## Selecting a crystal by formation energy among crystals of space group P31m

Here, 9 crystals of space group P31m are candidates, and the task is to find one whose formation energy is -0.16 eV/atom, within 0.02 eV/atom. Formation energy is calculated for each in turn with PBE+D3(BJ) in CP2K.

The table below lists the volume per atom of each candidate, taken from earlier calculations.

| candidate | volume per atom (Å³) |
|---|---|
| Si5PbC6 | 11.373 |
| Al3Ga3Sb3As2P | 25.385 |
| Al3Ga3Sb3AsP2 | 24.878 |
| Cd6Te3SeS2 | 30.551 |
| AlGa2In3As3P3 | 24.357 |
| Si5GeC6 | 10.546 |
| Cd3Te2Se | 32.816 |
| Si5SnC6 | 11.103 |
| Cd3Te2S | 31.448 |

In earlier results for crystals of space group P31m, crystals with a larger volume per atom mostly show a lower formation energy, and the candidates are chosen accordingly. For the first candidate, Cd6Te3SeS2, the result is -0.54 eV/atom. Si5PbC6 follows, as its volume per atom of 11.373 Å³ is smaller and the last result was too low. The result is 0.03 eV/atom. Too high. Next comes AlGa2In3As3P3, whose volume per atom is larger at 24.357 Å³, and it gives -0.24 eV/atom. The search ends without a match. Based on the results so far and the rule guiding the search, the wanted crystal should have a volume per atom between 11.373 Å³ and 24.357 Å³, but none of the untried candidates falls in that range. The closest result was that of AlGa2In3As3P3, at -0.24 eV/atom.